## Finding the strain along [1-100] under uniaxial stress at which Al6C3N2 (R-3m) reaches a target uniaxial stress

At what strain along [1-100] under uniaxial stress does Al6C3N2 (R-3m) reach a uniaxial stress of 1.24 GPa, within 0.30 GPa? Calculations with MACE-MPA-0 in MACE can answer that, as follows. Of all the settings one might want, only -1, -0.5, +0.5 and +1 % can actually be computed.

The first calculation is at −0.5 % and yields −1.36 GPa. Here it helps to recall that more stretching needs more tensile stress. The value is currently too low, so the next run uses +1 % and gives 2.61 GPa.

Fitting a straight line to the last two runs gives roughly +0.48 %. Taking the nearest available setting, +0.5 %, the result is 1.32 GPa. This result is close enough to 1.24 GPa, and the search ends after three runs.